Determination of the share of In replaced by Ga at which In2CdO4 (spinel) attains a target bulk modulus

The aim was to find the share of In replaced by Ga for which the bulk modulus of In2CdO4 (spinel) equals 135.58 GPa to within 1.00 GPa. To this end, MACE-MPA-0+D3(BJ) calculations were run with MACE. Calculations can be performed only at the following settings: 0, 25, 50, 75 and 100 %.

Initially, 75 % was used, and 146.66 GPa was obtained.

The first value lies above the target. To establish which way to proceed, a second run was carried out at 25 %. The result was 135.81 GPa. This lies within the tolerance, and the search is ended.